The question is which of 11 films that contain sulfur has an electron affinity of 1.79 eV, within 0.10 eV. The electron affinity is calculated with HSE06@PBE in GPAW, one candidate at a time. Before these calculations, the structures were relaxed with PBEsol, a different method.

Below is the band gap of each candidate, taken from earlier calculations.

```
candidate	crystal structure	film	band gap (eV)
Ag2GeS3(100)	Cmc2_1	17.5 Å	1.9
Bi2SO2(100)	I4/mmm	7.6 Å	2.4
RbLiS(100)	P4/nmm	10.9 Å	3.2
LiZnPS4(100)	I-4	5.7 Å	3.9
BaCSNCl(010)	P2_1/m	6.9 Å	5.0
ZnSiCS(11-20)	–	8 Å, S at the surface	1.6
Hg5Se2S3(110)	–	10 Å, Se at the surface	1.2
GaInS3(10-10)	R32	5.5 Å	3.0
AlGaS3(100)	C2/m	22.7 Å	1.8
ZnCdSeS(11-20)	R3m	8.0 Å	2.7
SrS(001)	rock salt	14.9 Å	3.5
```

For films that contain sulfur, earlier results show a smaller electron affinity mostly in those with a larger band gap. The search follows this.

1. The search begins with Hg5Se2S3(110), whose electron affinity is 4.58 eV.
2. The result is above the target, so I took SrS(001), with a larger band gap of 3.5 eV. It gives 1.76 eV.

That meets the target of 1.79 eV, and the search stops after two runs.